The search seeks, among 12 point defects in crystals that contain bismuth, one with a maximum gap near the Fermi level of 0.581 eV to within 0.050 eV, calculating each candidate in turn with r2SCAN+D3(BJ) in VASP. The distance to the site's neighbours of each candidate, known from earlier calculations, is listed below.

| candidate | crystal structure | defect | mean distance to neighbours (Å) |
|---|---|---|---|
| Bi2Te3 | R-3m | As-doped, cell of 35 atoms | 2.8190 |
| Bi2TeI | R-3m | 25% Pb, −1.6% biaxial strain in the (0001) plane | 3.2387 |
| Bi2S3 | R-3m | 4.76% Sb | 2.9863 |
| BiI | C2/m | S-doped, cell of 24 atoms | 2.6011 |
| Bi2Sb4Te9 | Cm | Br-doped, cell of 30 atoms | 3.2600 |
| CuBiSCl2 | Cmcm | 16.7% Zn | 2.3536 |
| Bi3SbTe3Se3 | Cm | Pb-doped, cell of 30 atoms | 3.1305 |
| BiSb3Te6 | R3m | As-doped, cell of 30 atoms | 2.7478 |
| BiSbTe3 | R3m | 25% Pb | 3.1880 |
| Bi2BrClO2 | P4mm | Cd-doped, cell of 24 atoms | 2.3793 |
| BiBr3 | C2/m | Sn-doped, cell of 32 atoms | 2.7924 |
| AgBiSCl2 | Cmcm | Zr-doped, cell of 30 atoms | 2.7117 |

In earlier results for point defects in crystals that contain bismuth, those with a larger distance to the site's neighbours mostly showed a smaller maximum gap near the Fermi level. Candidates are chosen with this in mind.

The first calculation, of S-doped BiI, yields 0.645 eV. Too high, so the search turns to a larger distance to the site's neighbours, choosing Zr-doped AgBiSCl2 (2.7117 Å), which gives 1.356 eV. With Zr-doped AgBiSCl2 the result moved away from the target, so distance to the site's neighbours is an imperfect guide. To lower the result, Bi2S3 with 4.76% Sb, with a larger distance to the site's neighbours of 2.9863 Å, is calculated next: 0.431 eV. To raise the result, As-doped Bi2Te3, with a smaller distance to the site's neighbours of 2.8190 Å, is calculated next: 0.627 eV. This crystal meets the criterion, and the search concludes after four runs.